### Finding a crystal with a given minimum direct gap among crystals that contain tin

Here the task was to find, among 11 crystals that contain tin, a crystal with a minimum direct gap of 1.715 eV (tolerance 0.070 eV). We worked through them one by one with PBE+D3(BJ) calculations in CP2K. From earlier calculations we already had the volume per atom of each candidate, listed below.

```
candidate	structure	volume per atom (Å³)
SrSnNCl	R3m	22.650
ZnSnO3	R-3	11.785
Si5SnC6	P31m	11.103
KLuSn2O6	P4/mmm	13.308
SnSiO4	P2	13.786
GeSn3S8	P2/m	21.631
K2SnPbO3	C2	21.343
GeSnP2	R3m	26.596
GeSn5N8	Pm	15.982
SnTeO4	Cmmm	13.868
RbSnIBr2	P4/mmm	41.643
```

Earlier work on crystals that contain tin had shown that a larger volume per atom mostly meant a smaller minimum direct gap, so we chose accordingly.

Our first calculation was for GeSn3S8 and gave a minimum direct gap of 0.927 eV. It was too low, so we went for a crystal with a smaller volume per atom. That was ZnSnO3, at 11.785 Å³, and it came out at 1.293 eV. The value was too low. Next came Si5SnC6, a crystal with a smaller volume per atom (11.103 Å³), and it gave 2.510 eV. Here is how this one ended. We were aiming for 1.715 eV, and by then the results and the search rule had narrowed the volume per atom to the range from 11.103 Å³ to 11.785 Å³. None of the candidates still untried fell inside it, so the search stopped. The closest value came from ZnSnO3, with 1.293 eV.